The objective is a maximum zone-centre vibration frequency of 411.58 cm⁻¹ for Hg4Te3S (Pmm2), to within 1.00 cm⁻¹, by adjusting the share of Hg replaced by Zn. Each run is a Stillinger-Weber calculation in LAMMPS. Only the following settings can be evaluated: 0, 25, 50, 75 and 100 %.

The starting point is 0 %. The result there is 326.76 cm⁻¹.

The first run, at the extreme setting, fell short of the target. The search is thus confined to one side, and the next run, at 25 %, gives 327.59 cm⁻¹.

The direction was correct but the step too short. Continuing to 75 % gives 408.83 cm⁻¹.

Moving in the same direction, a run is made at 100 %, since the previous step fell short. It gives 413.72 cm⁻¹.

The neighbouring settings 75 % and 100 % give results on either side of 411.58 cm⁻¹, and both miss the tolerance. The best available setting is therefore 100 %, with 413.72 cm⁻¹. On a straight line between the two results, the target corresponds to about 89 %.